We want to know the strain along [100] under uniaxial stress at which Si2GeO6 (C222) has a volume per atom of 14.648 Å³, to within 0.006 Å³. The runs below were done with PET-OMat-S+D3(BJ) in UPET 0.3.1. Calculations are available only at the following settings: -1, 0, +1 and +2 %.

The search begins with a run at 0 %. The result is 14.690 Å³.
At this point the result is too high. It is known that stretching a crystal usually gives it more volume. The search therefore continues with −1 %, and the value becomes 14.645 Å³.
That is close enough to the target of 14.648 Å³, and the search ends after two runs.